At which biaxial strain in the (0001) plane the mean nearest-neighbour distance of CdHgSeS (P3m1) reaches 2.604 Å, within 0.001 Å, is determined below by a series of MACE-MPA-0 calculations in MACE 0.3.16. The available runs are restricted to the settings -2.4, -1.6, -0.8 and 0 %.

The search starts at -1.6 %, where the result is 2.612 Å. It is known that stretching a crystal usually moves its atoms apart. With the present value too high, the appropriate next setting is -2.4 %, and it gives 2.604 Å. With this result the target of 2.604 Å is met within the tolerance, and the search ends.